**Adjusting the biaxial strain in the (0001) plane to set the mean nearest-neighbour distance of CoCuSi4 (R-3m)**

We sought the biaxial strain in the (0001) plane at which the mean nearest-neighbour distance of CoCuSi4 (R-3m) reaches 2.326 Å, within 0.001 Å, using PET-MAD-S 1.6 calculations in UPET 0.3.1. Runs can be carried out only at 0, +1.5, +3 and +4.5 %, with no intermediate settings.

At 0 %, the initial run returns 2.316 Å. It is known that stretching a crystal usually moves its atoms apart. As the value reached so far is too low, the search moves to the side this points to, where +1.5 % gives 2.325 Å. The result lies close enough to 2.326 Å to fall within the tolerance, and no further runs are needed.